### A target maximum zone-centre phonon frequency without LO shift among crystals that contain gallium

The search looks among 10 crystals that contain gallium for one with a maximum zone-centre phonon frequency without LO shift of 294 cm⁻¹, within 30 cm⁻¹. Each candidate is calculated in turn with r2SCAN in the unnamed plane-wave code. Earlier calculations give the volume per atom of each candidate. The table below lists them.

| candidate | structure | volume per atom (Å³) |
|---|---|---|
| GaBO3 | R-3c | 8.6 |
| Al3Ga3Sb5As | P3m1 | 28.0 |
| AlGa2In2Sb5 | I-4m2 | 31.4 |
| YScGaN3 | P3m1 | 11.8 |
| ScGaN2 | Pmmn | 10.4 |
| Ga2S3 | Cc | 22.0 |
| Ga3As2P | Imm2 | 21.9 |
| Al5GaP6 | P3m1 | 20.5 |
| AlGaBN3 | P3m1 | 9.3 |
| Al4GaSb5 | I-4 | 29.3 |

Earlier results for crystals that contain gallium suggest a rule. A larger volume per atom mostly comes with a lower maximum zone-centre phonon frequency without LO shift. Candidates were chosen with this in mind. GaBO3 is calculated first. Its maximum zone-centre phonon frequency without LO shift comes out as 1251 cm⁻¹. The result is above the target. So the next candidate has a larger volume per atom: AlGa2In2Sb5, at 31.4 Å³. It gives 320 cm⁻¹. The crystal meets the condition. The search took two runs.